**Al2CoNi (P4/mmm): finding the pressure that gives a chosen lattice parameter a**

I looked for the pressure at which Al2CoNi (P4/mmm) has a lattice parameter a of 2.7511 Å, allowing 0.0030 Å either way, and used LDA in the unnamed code for every run. The available settings are 0, 4, 8, 12 and 16 GPa. No runs are possible between or beyond these values.

I started at 0 GPa, which gave 2.7976 Å.
The value so far is too high. Since pressure usually shortens the lattice parameters, I moved to 4 GPa, which gave 2.7802 Å.
A straight line through the last two runs reaches the target at about 10.7 GPa. The nearest setting available is 12 GPa, and it gave 2.7496 Å.
Since this lies within the tolerance, no further runs were needed. The search took three runs in total.